The aim is to find the strain along [001] under uniaxial stress at which SnO2 (rutile) attains a density of 6.961 g/cm³ (tolerance 0.005 g/cm³). Calculations with rigid-ion Morse in LAMMPS are used to answer this. Calculations are available only at the following settings: -1.5, -0.75, 0, +0.75 and +1.5 %.

At -1.5 %, the initial calculation yields 7.019 g/cm³.

At this stage the result is too high. It is known that stretching a crystal usually lowers its density. The search therefore moves to 0 %, where the value is 6.971 g/cm³.

The change was in the right direction but insufficient. Continuing to +0.75 % yields 6.947 g/cm³.

Between 0 % and +0.75 %, two neighbouring settings, the result passes through the target of 6.961 g/cm³. Neither setting, however, gives a value within the tolerance, so the search finds no match. The nearest value is 6.971 g/cm³, obtained with 0 %. Interpolating linearly gives an estimate of about +0.31 % for the target.